## Which of the crystals that contain indium has the wanted mean nearest-neighbour distance

Which of 12 crystals that contain indium has a mean nearest-neighbour distance of 2.61 Å, within 0.03 Å? The mean nearest-neighbour distance is calculated for one candidate at a time, with PET-OMAD-S in UPET. The mean atomic mass is known for all candidates. It is listed below.

```
candidate    structure  mean atomic mass (u)
Ga4InSb5           R3m                   100
InAlN2             R3m                    42
Al2InSb2As          Cm                    81
In4SbP2N         P-4m2                    82
In5AsP2N2        I-4m2                    74
In4SbP3            R3m                    84
LiIn5Se8         F-43m                    87
AlIn2BN4            Pm                    40
MgInTe2I          P2/m                   104
Ti3InN           Pm-3m                    54
GaInN2          Pmc2_1                    53
CaAlInTe2S2         C2                    72
```

Among crystals that contain indium, a higher mean atomic mass mostly goes with a larger mean nearest-neighbour distance. This follows from earlier results and guides the search. CaAlInTe2S2 is the first candidate. It gives 2.46 Å. This is too low, so the next candidate has a higher mean atomic mass: In4SbP2N, with 82 u. It gives 2.46 Å. The result is below the target. The next choice is LiIn5Se8, with a higher mean atomic mass of 87 u. It gives 2.61 Å. The value fits the target within the tolerance. The search ends after three runs.